Here the question is which of 8 crystals of space group R-3 has a maximum zone-centre phonon frequency without LO shift of 333.3 cm⁻¹, within 20.0 cm⁻¹. To answer it, I calculate the maximum zone-centre phonon frequency without LO shift with PBE in the unnamed plane-wave code, one crystal at a time.

For each candidate, the mean nearest-neighbour distance is known from earlier calculations and is given here.

```
candidate  mean nearest-neighbour distance (Å)
GaInSe3                                 2.6191
Li2TaVO6                                1.9193
Ga2S3                                   2.4521
HfPdO3                                  2.0848
GaInS3                                  2.4720
GaInO3                                  2.0100
MgSnB2O6                                1.5321
Ba2LaTaO6                               2.1964
```

Earlier results on crystals of space group R-3 link a larger mean nearest-neighbour distance to a lower maximum zone-centre phonon frequency without LO shift in most cases, and I rely on that when picking candidates. I start with GaInO3, whose maximum zone-centre phonon frequency without LO shift comes out as 609.7 cm⁻¹. That is too high, so I turn to a crystal with a larger mean nearest-neighbour distance: Ba2LaTaO6, whose mean nearest-neighbour distance is 2.1964 Å. It gives 749.0 cm⁻¹. For Ba2LaTaO6 the result went against the rule of thumb and away from the target. This tells me that more than the mean nearest-neighbour distance matters, and I go on with the search. To bring the value down, I go to a crystal with a larger mean nearest-neighbour distance: GaInSe3 (2.6191 Å). It gives 200.0 cm⁻¹. The linear estimate from the last two results is a mean nearest-neighbour distance of about 2.5165 Å. Among the remaining crystals, GaInS3 with 2.4720 Å is nearest, and its result is 331.7 cm⁻¹. This is the crystal I was looking for, so the search ends here.